# Finding a desired maximum zone-centre phonon frequency without LO shift among crystals of four elements

We search 10 crystals of four elements for a maximum zone-centre phonon frequency without LO shift of 335.9 cm⁻¹. The tolerance is 10.0 cm⁻¹. Candidates are calculated one after the other with PBEsol in GPAW.

Known values of bulk modulus from earlier calculations:

```
candidate    structure  bulk modulus (GPa)
HfSnSe2S2           C2                12.5
GeSnSeS         Pmc2_1                39.3
AlIn4As3P2          C2                64.5
Al2InBiP2           Cm                63.9
LiZnPTe4           I-4                19.7
CsRbSnI6         F-43m                11.9
YScAlN3           P3m1               202.6
BeCoNiGe         F-43m               204.9
MgSnAsP     I2_12_12_1                55.7
LaMg2TaO6          R-3               158.9
```

For crystals of four elements, bulk modulus and maximum zone-centre phonon frequency without LO shift mostly rise together in earlier results. A higher bulk modulus therefore suggests a higher maximum zone-centre phonon frequency without LO shift.

We start with AlIn4As3P2. It gives 406.4 cm⁻¹.

Too high, so a crystal with a lower bulk modulus is tried: GeSnSeS, at 39.3 GPa, which gives 301.5 cm⁻¹.

Linear estimate: a bulk modulus of about 47.6 GPa. Nearest remaining candidate: MgSnAsP, at 55.7 GPa. Result: 338.8 cm⁻¹.

This is the crystal sought. In total, three runs were made.